Among 11 crystals of space group P3m1 that contain tellurium, a crystal with a mean nearest-neighbour distance of 2.76 Å within 0.01 Å is sought. The mean nearest-neighbour distance is calculated for one candidate at a time, with r2SCAN+D3(BJ) in GPAW 26.7.0.

For every candidate, the mean atomic mass is available in advance, as listed here.

<table>
<tr><th>candidate</th><th>mean atomic mass (u)</th></tr>
<tr><td>AlGaTe2</td><td>88</td></tr>
<tr><td>NbPt2Te3Se3</td><td>123</td></tr>
<tr><td>TaPt2Te3Se3</td><td>132</td></tr>
<tr><td>LaInTe3</td><td>127</td></tr>
<tr><td>GaIn2Te4</td><td>116</td></tr>
<tr><td>Ga4TeSe2S</td><td>75</td></tr>
<tr><td>Bi5SbTe5Se4</td><td>141</td></tr>
<tr><td>VPt2Te3Se3</td><td>118</td></tr>
<tr><td>HgPbTe2</td><td>166</td></tr>
<tr><td>ZnCd2Te2S</td><td>96</td></tr>
<tr><td>Hg4TeS3</td><td>128</td></tr>
</table>

Among crystals of space group P3m1 that contain tellurium, a higher mean atomic mass has mostly gone with a larger mean nearest-neighbour distance in earlier results. The choice of candidate is guided by this. The first candidate is AlGaTe2, with a calculated mean nearest-neighbour distance of 2.57 Å. As the last value lies below the target, GaIn2Te4, with a higher mean atomic mass of 116 u, follows. It yields 2.76 Å. This result is close enough to 2.76 Å, and the crystal is taken as the one sought. In total, two runs were made.